I looked for the biaxial strain in the (0001) plane at which GaN (wurtzite) has a maximum zone-centre phonon frequency without LO shift of 668.93 cm⁻¹, within 1.00 cm⁻¹. The runs used PBEsol in VASP. The calculations can only be done at 0, +1, +2 and +3 %, so those are the values to pick from.

First I tried 0 %. The result was 677.08 cm⁻¹. The value from the first run was too high, and that run already used an extreme setting. So the search can only go one way. +1 % comes next and gives 668.87 cm⁻¹. This lies within the tolerance of the target. The search took two runs.